Which of 11 crystals that contain magnesium has an elastic constant C12 of 68.3 GPa, within 4.0 GPa? We calculate the elastic constant C12 with MACE-MPA-0 in MACE 0.3.16, one candidate at a time.

From earlier calculations, each candidate has a known formation energy. The table collects them.

```
candidate     structure  formation energy (eV/atom)
Mg3AsP            P-3m1                       −0.60
CaMgPt3O8           R3m                       −1.42
CaMgPt6O8          Pm-3                       −1.08
PrMgCd2         Heusler                       −0.34
SrMgO2           P4/mmm                       −2.50
MgZnCd2O4         P-4m2                       −1.63
SrMgPt6O8          Pm-3                       −1.08
MgHg3S4            P3m1                       −0.45
Mg2Si      antifluorite                       −0.11
KMg9Co2          P6/mmm                        0.11
Mg3Ni3P4          P-43m                       −0.41
```

Among crystals that contain magnesium, a higher formation energy mostly goes with a lower elastic constant C12, according to earlier results. That helps us pick the next candidate.

The first candidate is CaMgPt6O8. Its elastic constant C12 comes out as 139.0 GPa. Too high. The next candidate should have a higher formation energy. We choose KMg9Co2, whose formation energy is 0.11 eV/atom, and get 14.4 GPa. Draw a straight line through the last two results. It reaches the target near a formation energy of −0.40 eV/atom. The closest remaining candidate is Mg3Ni3P4 (−0.41 eV/atom), and it gives 76.8 GPa. From the last two results, a straight line points to a formation energy of roughly −0.34 eV/atom. We take PrMgCd2, with −0.34 eV/atom, as the closest. It gives 34.8 GPa. After four runs, the search stops here without a match. The results so far, read together with the rule that guided the search, put the wanted formation energy between −0.41 eV/atom and −0.34 eV/atom. None of the untried candidates falls in that range. The closest result was for Mg3Ni3P4, at 76.8 GPa.